Si2GeC (Pmn2_1): which thickness of a film with (100) faces gives a surface energy of 1.073 J/m², to within 0.020 J/m²? Calculations with PBEsol in GPAW should answer this. The available settings are 5.1, 6.8, 8.5 and 10.1 Å. No runs are possible between or beyond them.

Run 1, at 8.5 Å, gives 1.193 J/m². Result above target, direction not yet known. A further run at 5.1 Å gives 1.393 J/m². Reversed direction after a step the wrong way. The run at 10.1 Å gives 1.064 J/m². This is close enough to 1.073 J/m², so the search ends here, after three runs.

The table below gives every run, in the order carried out.

| thickness (Å) | surface energy (J/m²) |
|---|---|
| 8.5 | 1.193 |
| 5.1 | 1.393 |
| 10.1 | 1.064 |